Search among crystals that contain germanium for a prescribed volume per atom

Which of 10 crystals that contain germanium has a volume per atom of 16.3 Å³ within 0.4 Å³? To answer this, the volume per atom was calculated candidate by candidate using PBEsol in Quantum ESPRESSO 7.5. The mean atomic mass of each candidate, known beforehand, is listed below.

```
candidate    structure  mean atomic mass (u)
ZrMoSi3Ge         Amm2                 57.34
Ag2GeS3         Cmc2_1                 64.09
MgGeAs2           R-3m                 61.69
TiGeC2            P3m1                 36.13
Cd2SiGeN4         P3m1                 47.70
NaLiGe4N6           Cm                 33.71
RbGeI2Br            Cm                 98.36
Mg2GeSnO6           R3                 33.59
Ti4Pd7Ge6        Im-3m                 80.72
Ti4PdPt3Ge4      P-43m                 97.80
```

Earlier results for crystals that contain germanium show that those with a higher mean atomic mass mostly have a larger volume per atom. This trend guided the choice of candidates. The first candidate is Mg2GeSnO6, with a volume per atom of 10.4 Å³. This is below the target, so a crystal with a higher mean atomic mass was chosen next: ZrMoSi3Ge, whose mean atomic mass is 57.34 u. It gives 15.0 Å³. Connecting the last two results by a straight line gives a mean atomic mass of about 64.05 u for the target. The next candidate, Ag2GeS3 (64.09 u), gives 21.6 Å³. From a straight line through the previous two results, the target corresponds to a mean atomic mass of about 58.67 u. MgGeAs2, at 61.69 u, is nearest among those left. Its result is 19.8 Å³. The search ended without a match. From the results obtained and the selection rule, the target crystal is expected to have a mean atomic mass between 57.34 u and 61.69 u, but none of the untried candidates falls in this interval. The closest value was obtained for ZrMoSi3Ge, at 15.0 Å³.